At which strain along [001] under uniaxial stress does the minimum direct gap of NbAlO4 (Cmmm) reach 1.442 eV, within 0.007 eV? This is determined by calculations with LDA in VASP. No settings other than 0, +1, +2 and +3 % were considered in the calculations.

The first run, at 0 %, gives 1.391 eV. The extreme setting used first gave too low a value. Consequently, only the settings on one side were left to be tried, and the run with +1 % followed, yielding 1.443 eV. The target 1.442 eV is thereby reached within the tolerance, and no further runs were made. An interpolation between the runs gives about +0.98 % for exactly 1.442 eV.